This search targets a transverse speed of sound of 2.02 km/s, within 0.08 km/s, among 9 crystals with the antifluorite structure. Each candidate is calculated separately with HSE06 in the unnamed plane-wave code.

The mean atomic mass of each candidate is already known and listed below.

| candidate | mean atomic mass (u) |
|---|---|
| Cd2Si | 84 |
| Zn2Sn | 83 |
| Be2C | 10 |
| In2Pd | 112 |
| Rb2O | 62 |
| K2O | 31 |
| Zn2Ge | 68 |
| Zn2Si | 53 |
| Al2Co | 38 |

Earlier results for crystals with the antifluorite structure show that a higher mean atomic mass mostly goes with a lower transverse speed of sound, which guides the choice of candidates.

For Be2C, the first candidate, the transverse speed of sound comes out as 9.97 km/s. The value is too high. Next comes In2Pd, with a higher mean atomic mass of 112 u, giving 1.77 km/s. To raise the result, the search moves to a lower mean atomic mass with Cd2Si (84 u), which gives 1.96 km/s. After three runs, this crystal is identified as the one sought.